# Identification of a crystal with a prescribed elastic constant C12 among crystals that contain indium

An elastic constant C12 of 27 GPa, within 2 GPa, is sought among 9 crystals that contain indium. For this purpose, the candidates are calculated individually with SIESTA 5.4.2 at the RPBE level. The candidates are listed below together with their volume per atom, taken from earlier calculations.

| candidate | structure | volume per atom (Å³) |
|---|---|---|
| Sr2LaIn | Heusler | 40.21 |
| GaInCu2O4 | P-3m1 | 13.42 |
| SrLa2In | Heusler | 36.99 |
| In4AsN3 | P-43m | 19.96 |
| In4AsP3 | P-43m | 28.26 |
| Sr3In | Fm-3m | 41.93 |
| InAs | Pa-3 | 28.51 |
| In2O3 | R-3c | 13.88 |
| In4Sb3As | P-43m | 36.21 |

The choice of the next candidate was guided by earlier results for crystals that contain indium, according to which the elastic constant C12 mostly falls as the volume per atom rises. The calculation for In4AsP3, chosen as the first candidate, gives 40 GPa. With the result above the target, In4Sb3As is selected next for its larger volume per atom of 36.21 Å³. This yields 27 GPa. This is within the tolerance of the target, 27 GPa, and this crystal is therefore identified as the one sought. The search ended after two runs.